Runs with PBEsol in VASP 6.6.1 are used to find the biaxial strain in the (001) plane at which BeSe (zinc blende) reaches a mean nearest-neighbour distance of 2.2143 Å. A deviation of up to 0.0010 Å is accepted. The runs are limited to -2.25, -1.5, -0.75 and 0 %.

First run: at 0 %, the value is 2.2233 Å.

The value so far is too high. We know that stretching a crystal usually moves its atoms apart. This points to -0.75 % as the next setting. It gives 2.2168 Å.

The value moved toward the target but did not reach it. A run further on, at -1.5 %, gives 2.2103 Å.

The search ends without a match. Settings -1.5 % and -0.75 % are neighbours, and 2.2143 Å falls between their results. Neither lies within the tolerance. Closest is -0.75 %, which gives 2.2168 Å. Interpolating between the two results gives about -1.04 %.

The runs appear below in the order in which they were carried out.

```
strain (%)  mean nearest-neighbour distance (Å)
0                                        2.2233
-0.75                                    2.2168
-1.5                                     2.2103
```